Using PET-OMat-S+D3(BJ) in UPET, we look for the pressure at which WMoTe4 (Cm) has a lattice parameter b of 3.4465 Å, give or take 0.0030 Å. We can only run the calculation at 0, 1, 2, 3 and 4 GPa.

At 0 GPa, the first run gives 3.5055 Å. The value so far is too high. Since pressure usually shortens the lattice parameters, the next setting to try is 1 GPa, which gave 3.4895 Å. The linear estimate from the last two runs is about 3.7 GPa. The nearest setting we can use is 4 GPa, and it gives 3.4484 Å. That is inside the tolerance for a target of 3.4465 Å, so we stop after three runs.

Below is the full list of runs described so far, in the order in which they were made.

\begin{tabular}{lr}
\hline
pressure (GPa) & b (Å) \\
\hline
0 & 3.5055 \\
1 & 3.4895 \\
4 & 3.4484 \\
\hline
\end{tabular}